Among 10 crystals of three elements, one with a longitudinal speed of sound of 3.65 km/s to within 0.10 km/s was sought. Candidates were calculated one at a time with PBEsol in VASP. The volume per atom of each candidate, known from earlier calculations, is listed in the following table.

| candidate | structure | volume per atom (Å³) |
|---|---|---|
| Sc2GaCo | P4/mmm | 16.479 |
| WMoN2 | Pmm2 | 10.018 |
| PdPt2Te6 | R-3 | 24.147 |
| Ca2ZnN2 | I4/mmm | 15.705 |
| In4AsP3 | P-43m | 26.075 |
| Li7VO6 | R3 | 8.532 |
| TiSiSe | P4/nmm | 15.725 |
| BiVO4 | P4/nbm | 12.481 |
| Ga2Se2S | Imm2 | 23.456 |
| Cs3NaCl4 | Pm-3m | 37.995 |

The choice of candidates was guided by earlier results for crystals of three elements, in which those with a larger volume per atom mostly show a lower longitudinal speed of sound.

To begin, BiVO4 is taken, giving a longitudinal speed of sound of 5.25 km/s. The value lies above the target. The search therefore moves to Ga2Se2S, whose volume per atom of 23.456 Å³ is larger, and obtains 3.62 km/s. This crystal is therefore the one sought, and the search ends here.